The aim is to find the isotropic strain at which the band gap of CdS (wurtzite) reaches 1.26 eV, to within 0.01 eV. This is answered with PBEsol calculations in the unnamed code. Runs may be carried out at -3, -2.4, -1.8, -1.2, -0.6 and 0 %, and at no other settings.

Run one is made at −0.6 % and gives 1.13 eV. Too low so far. A second run, needed to establish the direction, is made at −1.8 % and returns 1.21 eV. A straight line through the last two runs reaches the target at about −2.55 %. The nearest available setting is −2.4 %, which gives 1.25 eV. With this the target of 1.26 eV is met to within tolerance, and no further runs are needed.